The task is to find which of 11 crystals that contain aluminium has a minimum direct gap of 2.7 eV, to within 0.1 eV. We work through the candidates one by one. The calculations use HSEsol in VASP 6.6.1. Before these calculations, the structures had been relaxed with a different method, PBE+D3(BJ).

The table below gives the known mean atomic mass of every candidate.

```
candidate          mean atomic mass (u)
AlBN2 (P3m1)                      16.45
AlGa2InSe4 (P3m1)                 74.64
AlInS3 (Cm)                       47.60
Al2PBrCl2 (P2/m)                  39.29
ScAlO3 (P3m1)                     23.99
MgAl2H8 (P-3m1)                    7.85
AlBiS3 (P3m1)                     66.43
Al4Te2SeS (P3m1)                  59.27
AlBP2 (P-6m2)                     24.93
AlIn2B3N6 (P-6)                   31.09
AlInSe3 (Cm)                      75.74
```

Earlier results for crystals that contain aluminium show a trend. Those with a higher mean atomic mass mostly have a smaller minimum direct gap. I used this to choose the next candidate.

The search begins with AlIn2B3N6. Its minimum direct gap is 3.1 eV. The value is too high, so the next crystal needs a higher mean atomic mass. We try Al2PBrCl2 (39.29 u) and get 2.7 eV. With 2.7 eV, Al2PBrCl2 meets the target. The search took two runs in total.